At which pressure does the density of GaAl3N4 (Pm-3m) reach 4.992 g/cm³, give or take 0.010 g/cm³? Calculations with PBEsol in Quantum ESPRESSO can answer that. The possible settings are 0, 4, 8 and 16 GPa. Runs at other values are not an option.

We start at 8 GPa and get 5.137 g/cm³. With the current value too high, we can use a simple physical fact. Pressure raises the density. Following this, the search moves to 0 GPa and obtains 4.988 g/cm³. With this result inside the tolerance, the search is complete after two runs.